At which biaxial strain in the (11-20) plane does CdS (wurtzite) reach a band gap of 0.763 eV, within 0.006 eV? We settle this with LDA calculations done in FLEUR MaX-R8.1. We did not relax the structures with the same method. They had been relaxed with r2SCAN before these calculations. We can run the calculation at 0, +0.5, +1 and +1.5 %, but not at settings between these values.

A first run at 0 % yields 0.878 eV. The first run already used the setting at the end of the range, and its value came out too high. Only settings on one side remain, so the next run used +1 %, which gave 0.801 eV. The last two runs define a straight line that crosses the target at about +1.49 %. At +1.5 %, the closest setting we can use, the result is 0.759 eV. The value is within the tolerance, and we stopped the search at this point, after three runs in total.